Among 10 films that contain oxygen, one with an electron affinity of 6.747 eV, within 0.200 eV, was searched for by calculating candidates one by one with LDA in GPAW. The crystal structures used here had previously been relaxed with PBEsol. Below, the candidates are listed together with their band gap, taken from earlier calculations.

| candidate | crystal structure | film | band gap (eV) |
|---|---|---|---|
| ZrHfO4(010) | – | 10 Å, O at the surface | 3.35 |
| MgBeO2(11-20) | P3m1 | 10.5 Å | 3.44 |
| Zr4HfO10(101) | I4/m | 8.5 Å | 3.84 |
| Cd2As2O7(110) | C2/m | 16.4 Å | 1.71 |
| GeO2(001) | rutile | 5.8 Å | 2.26 |
| Ge2N2O(010) | Cmc2_1 | 8.7 Å | 1.82 |
| CaMgO4(001) | P2_1/c | 5.2 Å | 3.10 |
| Ga3InO6(100) | – | 12 Å, In at the surface | 2.10 |
| TiGeO4(010) | Cmmm | 12.9 Å | 1.27 |
| SnO2(110) | rutile | 13.5 Å | 0.66 |

Earlier results for films that contain oxygen show that those with a larger band gap mostly have a smaller electron affinity, and this trend guided the choice of candidates.

Starting with GeO2(001), we obtain an electron affinity of 6.174 eV.

Being too low, the value calls for a smaller band gap. For Ge2N2O(010), with 1.82 eV, the result is 4.923 eV.

This step, to Ge2N2O(010), went against the rule of thumb, indicating that the band gap alone does not decide. The search was continued. Next, SnO2(110) was chosen for its smaller band gap of 0.66 eV, since the previous value was too low. It yields 7.057 eV.

With the value above the target, we turned to TiGeO4(010), whose band gap is larger at 1.27 eV, giving 6.806 eV.

With this result within the tolerance, the crystal meets the target of 6.747 eV, and no further candidates were examined.